In this example we search 16 crystals of space group Cmmm for one with a formation energy of -0.717 eV/atom, within 0.050 eV/atom. Each candidate's formation energy is calculated in turn with optB88-vdW in SIESTA 5.4.2.

Here is the mean nearest-neighbour distance of each candidate, as found in earlier calculations.

| candidate | mean nearest-neighbour distance (Å) |
|---|---|
| ZrNbNi4Si4 | 2.39 |
| Zn2PbO4 | 2.01 |
| IrRuO4 | 1.96 |
| TiSi | 2.65 |
| WSi | 2.57 |
| ZrTi2NbSi4 | 2.64 |
| Ta2CuAgS6 | 2.47 |
| Rb2Pt3Se2S2 | 2.68 |
| ZrHfNi4Si4 | 2.40 |
| ZrTi2VSi4 | 2.60 |
| MnFe3 | 2.44 |
| ZrTi2TaSi4 | 2.64 |
| Sc2AlInN4 | 2.19 |
| TiMo | 2.67 |
| ZrTiNi4Si4 | 2.39 |
| ScAl2InN4 | 2.19 |

Earlier results for crystals of space group Cmmm show that those with a larger mean nearest-neighbour distance mostly have a higher formation energy. We use this to guide our choice.

1. We start with ZrTi2VSi4, whose formation energy comes out as -0.410 eV/atom.
2. Since the value is too high, we look for a smaller mean nearest-neighbour distance. Ta2CuAgS6 has 2.47 Å, and its result is -0.696 eV/atom.

That falls within the tolerance, so the search among the crystals is complete.